### In search of the right biaxial strain in the (001) plane: the minimum direct gap of KLiTe (P4/nmm)

At which biaxial strain in the (001) plane does the minimum direct gap of KLiTe (P4/nmm) reach 3.923 eV, within 0.004 eV? Calculations with mBJ in VASP are used to answer this question. Before these calculations, the structures were relaxed with a different method, PBE. Within this study, a crystal can be computed at -2, -1, 0, +1 and +2 % only.

The first run, at 0 %, gives 3.891 eV.

This is too low, and a single run does not show which way to go, so a second run is made at -2 %. It gives 3.922 eV.

This meets the target within the tolerance, and two runs were needed in all.